Finding the strain along [11-20] under uniaxial stress that gives CoNiAs2 (P-3m1) the wanted volume per atom

So here's the problem: for CoNiAs2 (P-3m1), what strain along [11-20] under uniaxial stress gives a volume per atom of 14.104 Å³, to within 0.005 Å³? We'll work it out with PBE calculations in the unnamed plane-wave code. The set of possible runs is limited to -2.4, -1.6, -0.8 and 0 %.

So first we try 0 %. That gives 14.134 Å³. The value so far is too high. We know that stretching a crystal usually gives it more volume, so the next setting should lie on the side that corrects this. That points to -0.8 %, which gives 14.101 Å³. That is within the tolerance, so the search ends here, after two runs.